My aim in this section is to find the strain along [100] under uniaxial stress at which Al4GaInN6 (Cm) attains a minimum direct gap of 2.315 eV, to within 0.007 eV. The calculations were done with PBEsol, using VASP. The available data are limited to the settings -2.25, -1.5, -0.75 and 0 %.

I started the search at 0 %, where the value comes out as 2.267 eV. I began at one end of the range of settings, and the result there was too low. All remaining candidates lie on the opposite side, so the second run uses -1.5 %. It gives 2.366 eV. On a linear estimate from the last two runs, the target lies at about -0.73 %. The next run was therefore at -0.75 %, which is as close as the settings allow, and it gives 2.317 eV. This lies within the tolerance of the target, so I end the search here, after three runs.